This section searches 9 crystals that contain magnesium for an effective electron mass of 0.474 mₑ, with a tolerance of 0.010 mₑ. The effective electron mass is calculated for each candidate in turn, with LAK in VASP. For each candidate, the band gap is already known from earlier calculations:

| candidate | structure | band gap (eV) |
|---|---|---|
| SrMgS2 | R-3m | 3.36 |
| Cs2MgCdBr6 | P-3m1 | 4.00 |
| Rb2CaMgF6 | Fm-3m | 7.87 |
| Mg4SeO3 | Pm-3m | 4.24 |
| MgSn2O5 | Cmcm | 2.80 |
| MgAl2O4 | R3m | 5.70 |
| Mg2TeS | Cm | 2.65 |
| Mg2Cd2TeSe3 | Cm | 1.64 |
| MgTe | wurtzite | 3.22 |

Among crystals that contain magnesium, a larger band gap has mostly gone with a larger effective electron mass in earlier results, and the search uses this as a guide. First, MgTe is calculated. Its effective electron mass is 0.198 mₑ. The value falls short of the target. Next is Rb2CaMgF6, which has a larger band gap (7.87 eV), and it gives 0.479 mₑ. That matches the target of 0.474 mₑ, and the search stops with this crystal.